The target is a band gap of 5.0 eV, with a tolerance of 0.2 eV, and the candidates are 12 crystals of three elements. Their band gap is calculated one by one with HSE06@PBE in GPAW. All structures entering these calculations had previously been relaxed with r2SCAN.

The following table gives the mean atomic mass of each candidate, which is known beforehand.

| candidate | structure | mean atomic mass (u) |
|---|---|---|
| KMgBi | P4/nmm | 90.79 |
| ZrSnS4 | Imma | 56.36 |
| Li2HCl | R-3m | 12.58 |
| AlSbO4 | P3_121 | 35.46 |
| GeSnO4 | P321 | 42.56 |
| Ca2NCl | R-3m | 32.40 |
| Cd4CCl4 | I4/mmm | 67.05 |
| ZrHfSe4 | P2_1/m | 97.60 |
| Ca2ZnP2 | I4/mmm | 41.50 |
| TlBiSe2 | R-3m | 142.83 |
| Sr2ZrO4 | I4/mmm | 47.21 |
| InBN2 | P-4m2 | 38.41 |

For crystals of three elements, it is known from earlier results that the mean atomic mass and the band gap mostly move in opposite directions: those with a higher mean atomic mass tend to have a smaller band gap. This served as a guide in choosing.

Starting with ZrSnS4, the calculated band gap is 1.2 eV. With the result too low, Li2HCl is chosen next for its lower mean atomic mass of 12.58 u. It gives 5.1 eV. This crystal is therefore the one that was sought, found after two runs.